**Locating a chosen Debye temperature among crystals that contain chromium**

Which of 11 crystals that contain chromium has a Debye temperature of 561.75 K, within 10.00 K? To find out, the Debye temperature is calculated with PBEsol in VASP 6.6.1 for one candidate at a time.

The table that follows lists the mean nearest-neighbour distance of each candidate, taken from earlier calculations.

| candidate | structure | mean nearest-neighbour distance (Å) |
|---|---|---|
| TiCr2WC2 | P4mm | 1.9804 |
| ZrCr2 | cubic Laves | 2.6347 |
| Cr2Pd5Pt | I4/mmm | 2.7117 |
| Cr3Ge | Pm-3n | 2.3305 |
| TiCrN | P3m1 | 1.9748 |
| CrN | I4/mmm | 2.0297 |
| CsRbKCrF6 | F-43m | 2.2220 |
| VCr3 | Fm-3m | 2.4622 |
| CrMo3 | Fm-3m | 2.6523 |
| CrMo | CsCl type | 2.5845 |
| Cr2Pd3Pt3 | Fmmm | 2.7173 |

For crystals that contain chromium, earlier results link a larger mean nearest-neighbour distance to a lower Debye temperature in most cases. The choice of the next candidate follows this rule.

The first candidate is Cr2Pd3Pt3, whose Debye temperature comes out at 362.74 K.

Being too low, the value points to a smaller mean nearest-neighbour distance. Accordingly, Cr3Ge (2.3305 Å) is calculated next, giving 616.98 K.

A straight line through the last two results puts the target at a mean nearest-neighbour distance of about 2.4145 Å. Of the crystals left, VCr3 comes nearest, at 2.4622 Å, and gives 566.33 K.

Here the target of 561.75 K is met, and the crystal in question has been found after three runs.